NbCrW2N4 (P3m1): the biaxial strain in the (0001) plane required for a given in-plane stress

The biaxial strain in the (0001) plane at which the in-plane stress of NbCrW2N4 (P3m1) reaches -16.485 GPa, within 2.000 GPa, was determined by calculations with PBEsol in the unnamed code. Only -2, -1, +1 and +2 % are available as settings for these runs.

A first run was made at -1 % and gave -7.923 GPa.

The run so far gave a value that is too high, and more stretching needs more tensile stress. This points towards -2 %, which was run next and gave -16.515 GPa. This lies within the tolerance, and the search was stopped after two runs.